Runs at different values of the biaxial strain in the (001) plane were performed with GFN1-xTB in tblite in order to bring the volume per atom of Si2GeN4 (Pm) to 12.07 Å³, within 0.03 Å³. Runs can be carried out at -2, -1, 0, +1 and +2 % and at no other settings.

The initial run is performed at 0 % and gives 11.82 Å³.

Because stretching a crystal usually gives it more volume, and the current value is too low, the search was moved to +2 %. There, 12.09 Å³ was obtained.

This result meets the target within the tolerance. The search was accordingly concluded, two runs having been made in all.

An interpolation between the runs places the exact value of 12.07 Å³ at about +1.85 %.